## Finding the biaxial strain in the (001) plane that gives Ba2Sr2RuMoO8 (Amm2) a chosen in-plane stress

We ask at which biaxial strain in the (001) plane the in-plane stress of Ba2Sr2RuMoO8 (Amm2) reaches 2.12 GPa, within 0.40 GPa, and answer with SevenNet-l3i5 calculations in SevenNet. We restrict the search to -2, -1, +1 and +2 %, since these are the only settings at which a run is possible.

We begin at −1 %, which gives −2.38 GPa.

The last value is too low, and more stretching needs more tensile stress. So we step to +1 %, where the calculation returns 2.09 GPa. This is within the tolerance, so the search stops here.